For InAlN2 (P3m1), I need the pressure that brings the maximum zone-centre phonon frequency without LO shift to 713.7 cm⁻¹, within 2.0 cm⁻¹. The runs use PET-OMat-S in UPET 0.3.1. I can only run the calculation at 0, 1.5, 3, 4.5 and 6 GPa.

First run, at 0 GPa: 693.9 cm⁻¹. I started at one end of the available settings and the value was too low. Every remaining setting lies on one side. With 1.5 GPa the value is 703.6 cm⁻¹.

A straight line through the last two runs reaches the target at about 3.1 GPa. The nearest setting available is 3 GPa, which gives 713.1 cm⁻¹. This is close enough to 713.7 cm⁻¹. The search ends after three runs.

The runs described above, in the order they were made:

```
pressure (GPa)  max. phonon at Γ, no LO shift (cm⁻¹)
0                                              693.9
1.5                                            703.6
3                                              713.1
```